# Screening crystals that contain fluorine by minimum direct gap

Which of these 13 crystals that contain fluorine has a minimum direct gap of 3.20 eV, to within 0.20 eV? We find out by calculating candidates one after another with LDA in GPAW. Before these calculations, the structures were relaxed with a different method, PBE+D3(BJ). The mean atomic mass of each candidate is already known and is listed below.

```
candidate   structure  mean atomic mass (u)
HfTiF8             P2                 37.83
LiSbNF            R3m                 40.43
CuSbBr2F2      Pmn2_1                 63.85
LuAgH2F2          R3m                 53.81
LiAsNF            R3m                 28.72
SnPF             P3m1                 56.23
SrCa2SnF8        P4mm                 36.54
SeF4       P2_12_12_1                 30.99
CaCdF4         P4/nmm                 38.08
Br2Cl3F3           Cm                 40.39
TiBr2F2          Cmmm                 49.13
AlOF             Pmmn                 20.66
LuCuH2F2          R3m                 46.42
```

Earlier results for crystals that contain fluorine show that a higher mean atomic mass mostly goes with a smaller minimum direct gap. We use that to guide the choice.

Starting with AlOF, we get a minimum direct gap of 5.36 eV. Too high. Next is HfTiF8, whose mean atomic mass is higher at 37.83 u, and it gives 4.69 eV. Since the value is too high, we try TiBr2F2, which has a higher mean atomic mass of 49.13 u. Result: 0.54 eV. A linear estimate from the last two points lands at about 41.89 u for mean atomic mass. The closest remaining candidate is LiSbNF (40.43 u), which gives 2.13 eV. That is too low, so we move to a crystal with a lower mean atomic mass: CaCdF4, at 38.08 u. It gives 2.66 eV. Summary of where the search ended: after five runs, the results and the guiding rule point to a mean atomic mass between 37.83 u and 38.08 u. None of the candidates we have not yet tried sits in that window. For reference, the nearest value we found was 2.66 eV, for CaCdF4.